The goal is a maximum zone-centre phonon frequency without LO shift of 795.1 cm⁻¹, with a tolerance of 20.0 cm⁻¹, among 13 crystals that contain indium. We work through them one by one with PBEsol calculations in the unnamed code.

So before starting, here is the mean nearest-neighbour distance of each candidate, as found in earlier calculations.

| candidate | structure | mean nearest-neighbour distance (Å) |
|---|---|---|
| TaInSe4 | Cmmm | 2.565 |
| SrIn2Ag | P4/mmm | 3.080 |
| In2SiF6 | Fm-3m | 1.994 |
| InCl2 | Pnna | 2.511 |
| In5As3P2 | R3m | 2.581 |
| InCuAg2 | I-4m2 | 2.841 |
| Al3Ga2InP6 | P3m1 | 2.379 |
| InCuC2O6 | R-3 | 1.473 |
| InNi2Cu | I4/mmm | 2.584 |
| In3SbAsP | P3m1 | 2.622 |
| InCuSe2 | P-4m2 | 2.451 |
| HfIn3N4 | Pm-3m | 2.331 |
| In4SiSnO10 | Amm2 | 1.971 |

We can lean on what is known for crystals that contain indium. There, those with a larger mean nearest-neighbour distance have mostly shown a lower maximum zone-centre phonon frequency without LO shift, and this guides the choice.

First we calculate InCuSe2. The result is 206.6 cm⁻¹.

Too low. We go to a smaller mean nearest-neighbour distance and take In2SiF6, whose mean nearest-neighbour distance is 1.994 Å. That gives 693.5 cm⁻¹.

A straight line through the last two results puts the target at a mean nearest-neighbour distance of about 1.899 Å. Of the crystals left, In4SiSnO10 comes nearest with 1.971 Å, and it gives 798.0 cm⁻¹.

This result falls within the tolerance, which makes this crystal the one being looked for.